At which share of Cd replaced by Hg does the lattice parameter c of CdS (wurtzite) come to 6.803 Å, within 0.006 Å? Calculations with PET-OMat-S+D3(BJ) in UPET answer the question. Runs exist only at the following settings: 0, 33.3, 66.7, 83.3 and 100 %.

Starting at 100 %, the calculation gives 6.843 Å. A value that is too high at the outermost setting leaves only one direction open. The search therefore tries 66.7 % next and obtains 6.816 Å. The direction is right but the step is too small. A run further on, at 33.3 %, gives 6.786 Å. Between 33.3 % and 66.7 % the result passes the target of 6.803 Å, but both values stay outside the tolerance and no further setting is available. The best result is 6.816 Å, at 66.7 %. A straight line through the two results reaches the target at about 52 %.